Adjustment of share of Sn replaced by Ge to reach the required lattice parameter c of MgSn3O4 (Amm2)

For MgSn3O4 (Amm2), the share of Sn replaced by Ge is varied until the lattice parameter c equals 9.643 Å within 0.050 Å. Each run is an rVV10 calculation in VASP. Only the settings 0, 33.3, 66.7 and 100 % can be run.

Run 1 at 0 %: 9.784 Å.

The extreme setting used first gave a value above the target, so the search continues on one side only, with 33.3 %. The result is 9.544 Å. The results for the adjacent settings 0 % and 33.3 % enclose 9.643 Å, yet each lies outside the tolerance. The closest result belongs to 33.3 % and amounts to 9.544 Å. Joining the two results by a straight line gives an estimate of about 20 % for the target.